**Searching crystals of three elements for a wanted effective hole mass**

Target: an effective hole mass of 0.42 mₑ, within 0.06 mₑ, among 11 crystals of three elements. Each candidate is calculated separately with PBE in VASP.

Here is the band gap for each candidate, taken from earlier calculations.

```
candidate         band gap (eV)
Al6P5N (P31m)               1.5
ZnSiSb2 (I-42d)             0.3
LiBS2 (R3m)                 1.1
CaNi2O4 (I4_1/a)            0.4
KBH4 (F-43m)                6.2
ZrSi3O8 (C2/m)              3.0
GaAlSb2 (P-4m2)             0.3
Al5InN6 (R3)                2.8
Sr3Se2S (P-6m2)             2.2
NbAlO4 (P2_1/c)             1.7
Sc3InN4 (Cmmm)              0.8
```

The choice leans on earlier results for crystals of three elements, where a larger band gap has mostly meant a larger effective hole mass. The first run is for GaAlSb2: 0.07 mₑ. The result is below the target, so the next candidate should have a larger band gap. LiBS2 has 1.1 eV and comes out at 0.79 mₑ. The last two results, joined by a straight line, point to a band gap of about 0.7 eV. Among the candidates left, Sc3InN4 is nearest, with 0.8 eV, and gives 0.43 mₑ. This crystal fits the target of 0.42 mₑ. The search ends here.